Target minimum direct gap of Mg2ZnO3 (I4/mmm): determination of the biaxial strain in the (100) plane

Target: a minimum direct gap of 5.551 eV for Mg2ZnO3 (I4/mmm), within 0.010 eV, set by biaxial strain in the (100) plane. Runs use mBJ in VASP 6.6.1. All calculations use structures relaxed earlier with PBEsol. The choice of setting is restricted to -1, -0.5, 0, +0.5 and +1 %.

At +0.5 %, the first result is 5.460 eV. Too low. One run gives no direction, so a second is made at -0.5 %: 5.589 eV. The last two runs, joined by a straight line, reach the target at about -0.21 %. The run at 0 %, the nearest setting, yields 5.554 eV. The result is within the tolerance, so the search stops here, after three runs.

The runs above are tabulated in the order made.

\begin{tabular}{lr}
\hline
strain (\%) & minimum direct gap (eV) \\
\hline
0.5 & 5.460 \\
-0.5 & 5.589 \\
0 & 5.554 \\
\hline
\end{tabular}